Which share of Te replaced by Se gives MoTe2 (P6_3/mmc) a formation energy of -0.447 eV/atom, allowing 0.020 eV/atom? The answer comes from calculations with rev-vdW-DF2, run in VASP 6.6.1. Runs can only be done at 0, 25, 50, 75 and 100 %. Nothing in between is available.

The first run, at 25 %, gives -0.344 eV/atom. The first value lies above the target. Which way to move is not yet known, so a second run follows at 0 %, with -0.256 eV/atom. A straight line through the last two runs reaches the target at about 54 %. The nearest available setting is 50 %, which gives -0.447 eV/atom. This meets the tolerance, which ends the search after three runs.